# Strain along [111] under uniaxial stress required for a target mean nearest-neighbour distance in Ag6Mo (Fm-3m)

The question addressed is at which strain along [111] under uniaxial stress the mean nearest-neighbour distance of Ag6Mo (Fm-3m) comes to 2.846 Å, within 0.001 Å. It is answered with PBEsol calculations in ABINIT. Runs are restricted to -1.5, -1, -0.5 and 0 %.

The initial calculation is performed at -1.5 % and yields 2.823 Å. Because stretching a crystal usually moves its atoms apart, and the value so far is too low, the search was moved to -1 %. A value of 2.831 Å was found. By linear estimate, the target should be reached at about -0.06 %. The next run is therefore made at 0 %, which gives 2.846 Å. The target of 2.846 Å is thereby met within the tolerance. No further runs are needed.